### Search for the share of Ga replaced by Al that gives Ga2AsP (P3m1) a target maximum zone-centre vibration frequency

At which share of Ga replaced by Al does Ga2AsP (P3m1) have a maximum zone-centre vibration frequency of 362.15 cm⁻¹? A deviation of up to 10.00 cm⁻¹ is accepted. The search uses GFN1-xTB calculations run in tblite 0.8.0. Only the settings 0, 33.3, 50, 83.3 and 100 % are available for runs.

At 0 %, the first run gives 320.42 cm⁻¹.

Step one took the extreme setting. The value came out too low. This leaves settings on a single side. 50 % is chosen next. The result is 387.94 cm⁻¹.

By a straight line through the last two points, the target lies near 31 %. 33.3 % is the nearest setting available. It yields 386.79 cm⁻¹.

The search ends without a match. The target, 362.15 cm⁻¹, falls between the results for 0 % and 33.3 %. These two settings are adjacent. Neither lies within the tolerance. The best result is 386.79 cm⁻¹, obtained with 33.3 %. Interpolating linearly gives about 21 %.